The question is which of 9 crystals of space group P-4m2 has a formation energy of -2.8701 eV/atom, within 0.1000 eV/atom. Candidates were calculated one after another with PW91 using VASP 6.6.1. For each candidate, the mean nearest-neighbour distance is known from previous calculations and is shown in the table below.

| candidate | mean nearest-neighbour distance (Å) |
|---|---|
| ScTaO4 | 2.025 |
| TaSi3Ge4 | 2.452 |
| SiSn2C | 2.371 |
| HfSnSe4 | 2.673 |
| ZrHfO4 | 2.074 |
| ZrGeO4 | 1.968 |
| ZrHfS4 | 2.542 |
| TaAlO4 | 1.920 |
| ZrHfSe4 | 2.685 |

In the search, use was made of the tendency, seen in earlier results for crystals of space group P-4m2, of a larger mean nearest-neighbour distance to go mostly with a higher formation energy.

For SiSn2C, the first candidate, the calculation gave 0.6623 eV/atom. The target having been exceeded, TaAlO4 was chosen for its smaller mean nearest-neighbour distance of 1.920 Å. Its calculation gave -2.8208 eV/atom. With this, the sought crystal was found after two runs in total.